Which of 12 films that contain tin has a work function of 2.70 eV, within 0.06 eV? The work function is calculated for one candidate at a time with LDA in GPAW.

The table below lists the mean nearest-neighbour distance of the candidates, as obtained in earlier calculations.

```
candidate        crystal structure                              film  mean nearest-neighbour distance (Å)
SrAg2Sn2(100)               I4/mmm                             9.2 Å                               2.8260
Na2AlSi2Sn(100)                  –            8 Å, Sn at the surface                               2.6879
AuSn2(001)                  I4/mmm                             6.5 Å                               2.9395
MnGaSn(100)                 P4/nmm                            10.1 Å                               2.5094
Cu3Sn(0001)               P6_3/mmc                             6.3 Å                               2.5828
BeSnAs2(11-20)                 R3m                             5.9 Å                               2.3148
AuSn(11-20)              NiAs type                             8.6 Å                               2.7747
CaSn(010)                     Cmcm                             5.6 Å                               3.0582
SnSe(001)                rock salt                            14.9 Å                               2.8203
Ge2Sn2F(0001)                    –  14 Å, H-capped, F at the surface                               2.2681
Si2Ge2SnC(100)                Imm2                             7.5 Å                               2.0650
AgAu2Sn(11-20)               P-6m2                             6.2 Å                               2.7025
```

For films that contain tin, earlier results indicate that the work function is mostly smaller when the mean nearest-neighbour distance is larger. The search makes use of this.

The search begins with Si2Ge2SnC(100). Its work function is 5.00 eV.

The value exceeds the target, so we turn to a larger mean nearest-neighbour distance and calculate Na2AlSi2Sn(100) (2.6879 Å), which yields 3.83 eV.

Since the result is too high, the next candidate should have a larger mean nearest-neighbour distance. We choose AuSn2(001), with 2.9395 Å, and obtain 4.67 eV.

The result for AuSn2(001) moved away from the target, against the rule of thumb, so the mean nearest-neighbour distance is not all that counts. The search continues. With the result above the target, we continue with CaSn(010), whose mean nearest-neighbour distance is larger at 3.0582 Å. It gives 2.73 eV.

The search thus ends with this crystal, which meets the target within the tolerance.